# Finding the biaxial strain in the (001) plane at which Zr3HfO8 (Pmm2) has a desired minimum direct gap

Calculations with PBE in VASP were used to locate the biaxial strain in the (001) plane at which the minimum direct gap of Zr3HfO8 (Pmm2) came to 3.63 eV, within 0.03 eV. Only the settings 0, +1, +2 and +3 % were available for the calculations.

The starting point was 0 %, with a result of 4.21 eV. With the first result too high at an end of the available range, all remaining candidates lay on a single side. +2 % was tried next and gave 3.84 eV. Drawing a straight line through the last two points gave an estimate of about +3.1 %. The nearest available setting was +3 %, which gave 3.64 eV. The result was accordingly accepted as matching the target of 3.63 eV, and the search was stopped.